The question in this part is which of 11 crystals of space group I-4m2 that contain sulfur has a formation energy of -0.567 eV/atom, within 0.030 eV/atom, where the formation energy is calculated for one candidate at a time with PBE in Quantum ESPRESSO. Since the mean atomic mass is already available for every candidate, it is given in the following table.

```
candidate   mean atomic mass (u)
Cd5Se3S2                      86
Zn5Se3S2                      63
Hg5Te2S3                     135
Cd3Te2S                      104
Zn5TeS4                       58
Mg5Te2SeS2                    52
HfTiS4                        59
Zn4HgS5                       62
Cd4HgS5                       81
Cd5TeSe2S2                    91
Mg5TeSe2S2                    47
```

Earlier results for crystals of space group I-4m2 that contain sulfur show that those with a higher mean atomic mass mostly also have a higher formation energy, and this trend was used to guide the choice of candidates.

The search begins with Zn5TeS4, for which the calculation gives -0.705 eV/atom.

The value is below the target, so the search moves to a candidate with a higher mean atomic mass. This is Zn4HgS5, whose mean atomic mass is 62 u, and it gives -0.684 eV/atom.

Because the last result is too low, Zn5Se3S2 was taken next, as its mean atomic mass of 63 u is higher, and the calculation gives -0.739 eV/atom.

Against the rule of thumb, Zn5Se3S2 moved the result further from the target, which shows that the mean atomic mass alone does not decide the outcome, and the search goes on. Because the last result is too low, Cd4HgS5 was taken next, as its mean atomic mass of 81 u is higher, and the calculation gives -0.540 eV/atom.

This value is sufficiently close to the target, so this crystal is the one the search was aiming for.